Which of these 10 crystals of space group C2/c has a minimum direct gap of 2.3 eV, within 0.1 eV? We find out by calculating one candidate after another with HSE06@PBE in GPAW. The geometries come from an earlier relaxation with r2SCAN, not from the method used for the values.

The table lists the known mean atomic mass of each candidate.

```
candidate  mean atomic mass (u)
Ta2O5                        63
Ag3AsS3                      71
Al2Ge2O7                     28
NaMgBO3                      18
CdSi2SnO6                    38
NaAlSi2O6                    20
AgSbS2                       73
KSbS2                        56
Ge2SnO6                      40
CsGaS2                       67
```

In earlier results for crystals of space group C2/c, mean atomic mass and minimum direct gap mostly move in opposite directions: a higher mean atomic mass, a smaller minimum direct gap. That tells us where to look. The first run, for Ta2O5, gives 5.2 eV. Too high. So next a crystal with a higher mean atomic mass: AgSbS2, whose mean atomic mass is 73 u. It gives 2.3 eV. So this is the crystal we were looking for.